Aim: among 8 crystals of space group Pnnm, find one with a mean nearest-neighbour distance of 1.75 Å, within 0.01 Å. Candidates are calculated one by one with SevenNet-l3i5 in SevenNet.

Candidates with their known mean atomic mass:

| candidate | mean atomic mass (u) |
|---|---|
| FeSb2 | 100 |
| RuAs2 | 84 |
| FeB4 | 20 |
| AgAuSn2 | 136 |
| RuP2 | 54 |
| AuPtGe2 | 134 |
| CuPtGe2 | 101 |
| RuSb2 | 115 |

The choice of candidate relies on earlier results for crystals of space group Pnnm, in which a higher mean atomic mass mostly came with a larger mean nearest-neighbour distance.

First run on AuPtGe2: 2.62 Å. The result is too high. The next candidate is FeB4, with a lower mean atomic mass of 20 u. It gives 1.75 Å. This crystal is the one sought. Search complete.